Among 9 crystals of space group P4/nmm that contain germanium, which one has a formation energy of −0.15 eV/atom to within 0.02 eV/atom? We calculate the formation energy with r2SCAN+rVV10 in the unnamed plane-wave code, taking one candidate at a time. The table below lists the volume per atom of each candidate, as known from earlier calculations.

```
candidate,volume per atom (Å³)
ZrNiGe2,16.003
ZrCoGe2,15.849
NiPtGe,13.430
NiRuGe,13.007
NiIrGe,13.028
ZrPtGe2,17.200
NiPdGe,13.342
ZrCuGe2,16.327
GeSO,13.835
```

For crystals of space group P4/nmm that contain germanium, earlier results indicate that the formation energy is mostly lower where the volume per atom is larger. The choice of candidates follows this trend. The first candidate is ZrNiGe2. Its formation energy is −0.62 eV/atom. This is too low, so the next candidate should have a smaller volume per atom. We take NiRuGe, with a volume per atom of 13.007 Å³, and obtain −0.14 eV/atom. This crystal therefore meets the target of −0.15 eV/atom within the tolerance, and the search ends after two runs.